**Dependence of the in-plane stress of YN (rock salt) on the biaxial strain in the (110) plane**

The question here is which biaxial strain in the (110) plane gives YN (rock salt) an in-plane stress of 3.2 GPa, within 0.6 GPa. It is answered by a series of MACE-MPA-0+D3(BJ) calculations in MACE. Calculations are available only at the settings -1.6, -0.8, +0.8 and +1.6 %.

The initial run is made at -0.8 % and gives -3.1 GPa. At this stage the value was too low. It is known that more stretching needs more tensile stress. The search therefore turned to +0.8 %, and the result was 2.9 GPa. Since this value is within the tolerance of the target value, no further runs are needed.